## A search among crystals that contain hafnium for a chosen mean nearest-neighbour distance

Among 14 crystals that contain hafnium, I wanted to find one with a mean nearest-neighbour distance of 2.037 Å, allowing 0.030 Å. Rather than calculating all of them, I computed the mean nearest-neighbour distance with r2SCAN in VASP 6.6.1 for one candidate after another. The table below gives the mean atomic mass of every candidate, which was known before the search began.

```
candidate    structure  mean atomic mass (u)
Hf5NbC6           C2/m                 88.12
MgHfHg6          P-6m2                175.79
Hf2Ti2NbC5         R3m                 60.57
ZrHfSiGe        P2_1/m                 92.61
ZrHf2O6           C222                 60.47
Hf2Ti2NbC4N       Imm2                 60.77
HfTiV2N4          Pmm2                 48.03
Zr2HfMoSi4          Pm                 71.15
Zr2Hf4CS5           Cm                 89.06
HfTi2WO8          C2/m                 48.84
HfWO5             Pmma                 63.19
HfGe3O8           C2/m                 43.70
Hf2NbWO8            Pm                 63.48
HfSnPb2O6        Fm-3m                 80.76
```

In earlier results for crystals that contain hafnium, the mean atomic mass and the mean nearest-neighbour distance have mostly risen together, a higher mean atomic mass going with a larger mean nearest-neighbour distance. I follow this trend in picking the next candidate. A first calculation, for ZrHf2O6, gives 1.940 Å. This is too low, so I turned to a crystal with a higher mean atomic mass: Hf2NbWO8, whose mean atomic mass is 63.48 u. It gives 2.019 Å. This is the crystal I was looking for, so the search ends here, after two runs.